Among 13 crystals of space group Amm2 that contain germanium, one with a mean nearest-neighbour distance of 2.377 Å to within 0.010 Å is sought. Candidates are calculated one after another, using r2SCAN in GPAW.

The table below gives the known mean atomic mass of every candidate.

| candidate | mean atomic mass (u) |
|---|---|
| GeSn | 95.7 |
| V2Mo2Si5Ge3 | 54.3 |
| Ta2Mo2Si5Ge3 | 76.0 |
| Si12GeSnC10 | 27.0 |
| SiGe7 | 67.1 |
| Si3Ge5 | 55.9 |
| TaWSi3Ge | 86.9 |
| Nb2Mo2Si5Ge3 | 61.3 |
| La2Zn6Ge2Sn | 84.9 |
| W2Si3Ge | 87.4 |
| Cu4Hg2GeSnSe8 | 92.4 |
| Si5Ge3 | 44.8 |
| Pd4Si3Ge2 | 72.8 |

Earlier results for crystals of space group Amm2 that contain germanium show that those with a higher mean atomic mass mostly have a larger mean nearest-neighbour distance. This guides the choice of candidates. For the first candidate, GeSn, the mean nearest-neighbour distance comes out as 2.726 Å. Since the value exceeds the target, the search moves to a lower mean atomic mass and takes Nb2Mo2Si5Ge3 (61.3 u). Its result is 2.661 Å. With the value too high, the next choice is Si12GeSnC10, whose mean atomic mass of 27.0 u is lower. The calculation gives 1.948 Å. A linear estimate from the last two results puts the target near a mean atomic mass of 47.6 u. The nearest remaining candidate is Si5Ge3 (44.8 u), which yields 2.382 Å. This meets the target within the tolerance, and the crystal sought is thus identified.